Goal: pick, from 13 crystals that contain ruthenium, a crystal with a density of states near the Fermi level of 1.224 states/eV per atom within 0.030 states/eV per atom. The density of states near the Fermi level comes from PBE runs in Quantum ESPRESSO, one candidate at a time. The crystal structures come from an earlier relaxation with PBEsol. The table below lists the known mean atomic mass of each candidate.

```
candidate	mean atomic mass (u)
NiCuIrRu (F-43m)	104
Ti2Ru2CN (I-4m2)	54
Al2NiRu (P4/mmm)	53
CoNiCuRu (F-43m)	71
Ni3Pd2RuSi3 (Amm2)	64
Al2RhRu (P4/mmm)	64
La2AlRuO6 (Fm-3m)	50
Co2RuSi6 (P-3m1)	43
Co2RhRu (P3m1)	80
ZrNb2RuSi4 (Pm)	61
SrRuO3 (cubic perovskite)	47
NbAl2Ru (I-4m2)	62
RuPbP2 (R3m)	93
```

Within crystals that contain ruthenium, a higher mean atomic mass mostly means a higher density of states near the Fermi level, as earlier results show. This trend steers the selection.

1. The first calculation, for CoNiCuRu, returns a density of states near the Fermi level of 1.170 states/eV per atom.
2. The result falls short of the target. We move to a higher mean atomic mass and take Co2RhRu (80 u), which yields 1.040 states/eV per atom.
3. Against expectation, Co2RhRu shifts the result away from the target. We conclude that mean atomic mass alone does not control it and continue. To raise the value, we pick a crystal with a higher mean atomic mass, RuPbP2 at 93 u. It gives 0.675 states/eV per atom.
4. Contrary to the guiding rule, RuPbP2 lands further from the target. The mean atomic mass does not decide the outcome alone, and we go on. To raise the value, we pick a crystal with a higher mean atomic mass, NiCuIrRu at 104 u. It gives 1.204 states/eV per atom.

That value meets the target, which identifies this crystal and ends the search.